For MgZn2CdS4 (P3m1), the question is which thickness of a film with (11-20) faces brings the band gap to 2.282 eV, within 0.030 eV. Runs with PBEsol in VASP 6.6.1 settle it. Calculations are available only at the following settings: 3.9, 5.9, 7.8 and 9.8 Å.

The search starts at 5.9 Å, where the calculation gives 2.548 eV. Since the value is too high and a single run gives no direction, a further run follows at 9.8 Å. It gives 2.287 eV. That is within the tolerance, and the search stops here.